### Screening crystals of three elements for a target density

One of 12 crystals of three elements is wanted with a density of 4.944 g/cm³, within 0.080 g/cm³. Candidates are calculated one at a time with PET-MAD-S 1.6, using UPET. The following table gives the known mean atomic mass for every candidate.

| candidate | mean atomic mass (u) |
|---|---|
| SrZnF4 (P4/mmm) | 38.17 |
| NaAgF2 (P4/mmm) | 42.21 |
| K2PtI6 (Fm-3m) | 114.96 |
| Al3GaO6 (Cm) | 24.67 |
| Y3AlN4 (I4/mmm) | 43.72 |
| AlTlCl4 (I4/mcm) | 62.19 |
| LiCdF3 (cubic perovskite) | 35.27 |
| Ga4AsP3 (P3m1) | 55.84 |
| NaAlH4 (I4_1/a) | 9.00 |
| YGa2N3 (Cm) | 45.06 |
| Si2GeSn5 (I-42m) | 90.29 |
| TiTaMo6 (P4/mmm) | 100.56 |

In earlier calculations on crystals of three elements, a higher mean atomic mass has mostly been accompanied by a higher density, which gives the search a sensible direction.

The search starts with YGa2N3, which gives 5.542 g/cm³.

Since the value is above the target, the search moves to a crystal with a lower mean atomic mass, namely LiCdF3 (35.27 u), which gives 3.590 g/cm³.

On a linear estimate from the last two results, the target lies at a mean atomic mass near 42.06 u. NaAgF2, with 42.21 u, is the closest of the remaining crystals and gives 4.990 g/cm³.

This is within the tolerance of the target value, so this crystal is the answer.